## How to pick, from crystals that contain tin, a crystal with a given volume per atom

In this example we have 13 crystals that contain tin and want to find one whose volume per atom is 8.92 Å³, within 0.20 Å³. The volume per atom is calculated for one candidate at a time, using rigid-ion Morse in LAMMPS 22 Jul 2025. For each candidate the mean atomic mass is known in advance, as the following table shows.

| candidate | structure | mean atomic mass (u) |
|---|---|---|
| ZrSi2SnO8 | Cm | 33 |
| Si3SnO8 | Pmmm | 28 |
| Ti3SnO8 | R-3 | 33 |
| SiGe2SnO8 | C2/m | 35 |
| Si2GeSnO8 | Pmmm | 31 |
| Si2GeSnO8 | Pm | 31 |
| Si6GeSnO16 | C2/m | 26 |
| Si2GeSnO8 | Imm2 | 31 |
| Sr2ZrSnO6 | Amm2 | 48 |
| TiSnO4 | I-4m2 | 38 |
| ZrTi2SnO8 | I-4 | 36 |
| ZrSnO4 | P-42_1m | 46 |
| SnSiO4 | Pnc2 | 35 |

Earlier work on crystals that contain tin shows a trend that helps here, since a higher mean atomic mass tends to come with a larger volume per atom. Following this trend, we can pick the next candidate more sensibly. For SnSiO4, the first candidate, the result is 10.52 Å³. To bring the value down toward the target, we pick a crystal with a lower mean atomic mass, namely ZrSi2SnO8 with 33 u. It yields 24.22 Å³. The result for ZrSi2SnO8 has moved away from the target, against our rule of thumb, which shows that the mean atomic mass is not all that matters. We continue the search from here. To bring the value down toward the target, we pick a crystal with a lower mean atomic mass, namely Si6GeSnO16 with 26 u. It yields 8.89 Å³. This crystal therefore meets the target of 8.92 Å³ within the tolerance, and the search stops after three runs.